For TiN (rock salt), the pressure is varied until the lattice parameter a is 4.2171 Å within 0.0020 Å. Each run is a PBE calculation in GPAW 26.7.0. We can run at 0, 2.5, 5, 7.5 and 10 GPa, nothing in between.

At 0 GPa the result is 4.2527 Å. Current result too high, and pressure usually shortens the lattice parameters, so the search moves to 5 GPa. Result: 4.2281 Å. Following a straight line through the last two runs, about 7.2 GPa should hit the target. At 7.5 GPa, the nearest setting available, the result is 4.2166 Å. This is within the tolerance, so the search ends.

Runs described so far, listed in the order made:

<table>
<tr><th>pressure (GPa)</th><th>a (Å)</th></tr>
<tr><td>0</td><td>4.2527</td></tr>
<tr><td>5</td><td>4.2281</td></tr>
<tr><td>7.5</td><td>4.2166</td></tr>
</table>